The task is to find which of 13 crystals that contain zirconium has a minimum direct gap of 1.4 eV, within 0.1 eV. The minimum direct gap is calculated for one candidate at a time with PBE in the unnamed plane-wave code. Earlier calculations provide the formation energy for the candidates as follows.

```
candidate   structure  formation energy (eV/atom)
Ba3ZrSn2O9      P-3m1                     -2.5595
Mg2ZrTiS6          R3                     -1.3793
Zr3TiO8          C222                     -3.3039
ZrTi2Pb3O9       Cmm2                     -2.3631
Zr3HfO8         I-42m                     -3.3901
SrCa2Zr3O9     P4/mmm                     -3.1573
ZrHf2SnO8       I-42m                     -2.9234
Sr2ZrTiO6        P4mm                     -3.1750
Zr3TiO8          Amm2                     -3.2379
NaYZr2O6        Fm-3m                     -2.8929
ZrTiO4         P4/mmm                     -3.0051
KYZr2O6          Amm2                     -3.1187
ZrHfGe2O8        Pmmm                     -2.3887
```

In crystals that contain zirconium, the minimum direct gap is mostly smaller when the formation energy is higher, as earlier results show. The search uses this trend to pick candidates.

Calculation of NaYZr2O6 comes first and gives 2.5 eV.

Too high. The next candidate, ZrTi2Pb3O9, has a higher formation energy of -2.3631 eV/atom and gives 2.9 eV.

The result for ZrTi2Pb3O9 moved away from the target, against the rule of thumb, so formation energy is not all that counts. The search continues. To lower the result, the search moves to a higher formation energy, choosing Mg2ZrTiS6 (-1.3793 eV/atom). Its result is 1.4 eV.

With this value inside the tolerance, the crystal is the one sought, and the workflow finishes after three runs.